The density of TaS2 (R-3m) was to be brought to 7.43 g/cm³, within 0.03 g/cm³, by choosing the pressure. Each run used rev-vdW-DF2 in VASP 6.6.1. Runs were possible only at 0, 2, 4 and 6 GPa.

Run 1 was made at 0 GPa and gave 6.93 g/cm³. It is known that pressure raises the density. Because the current value was too low, 4 GPa was chosen next. It gave 7.43 g/cm³. As this lay within the tolerance, the search stopped here, having used two runs.